At which pressure does the lattice parameter c of NbWSi3Ge (Cm) reach 6.509 Å, within 0.005 Å? I answer this with r2SCAN calculations in VASP. I can only run the calculations at 0, 2, 4 and 8 GPa, so the answer must be picked from these settings.

My first run, at 0 GPa, gives 6.555 Å.

The value so far is too high. Since pressure usually shortens the lattice parameters, I know which side to search on, and I try 4 GPa next. It gives 6.507 Å.

That is within the tolerance, which ends the search.